### Finding the strain along [1-100] under uniaxial stress that gives Ga3InP4 (R3m) a chosen mean nearest-neighbour distance

The goal is a mean nearest-neighbour distance of 2.3536 Å for Ga3InP4 (R3m), with a tolerance of 0.0004 Å. We vary the strain along [1-100] under uniaxial stress and calculate each case with LDA in CP2K 2026.2. The available settings are limited to -2.4, -1.2, 0, +1.2 and +2.4 %. Other settings cannot be computed.

The search begins at 0 %, and this run gives 2.3566 Å. Here the result is too high. Since stretching a crystal usually moves its atoms apart, we can tell where to look rather than guess. The next run uses -2.4 %, and it yields 2.3507 Å. A straight line through the last two runs reaches the target at about -1.2 %. The nearest available setting is -1.2 %, which gives 2.3536 Å. We are now within the tolerance, and the search is complete.